Which of 8 crystals that contain arsenic has a maximum atomic spin moment of 3.239 μB, within 0.040 μB? The maximum atomic spin moment is calculated with SCAN in VASP, one candidate at a time. All calculations start from structures that had been relaxed with PBE.

Earlier calculations give the density of states near the Fermi level of each candidate:

```
candidate,DOS within 0.2 eV of the Fermi level (states/eV per atom)
FeAs (NiAs type),0.98
MnAs (NiAs type),0.43
CrAs (Pnma),0.50
MnRhBiAs (P3m1),0.34
Fe6SnAs (P-6m2),0.55
CrAs (NiAs type),0.47
FeRhBiAs (P3m1),0.69
SrCr2As2 (I4/mmm),0.59
```

Earlier results for crystals that contain arsenic show that those with a higher density of states near the Fermi level mostly have a smaller maximum atomic spin moment. This guides the choice of the next candidate.

We start with FeAs and obtain 2.030 μB. Below the target: the next choice is SrCr2As2, with a lower density of states near the Fermi level of 0.59 states/eV per atom, giving 3.230 μB. This crystal is the one sought, and the search ends.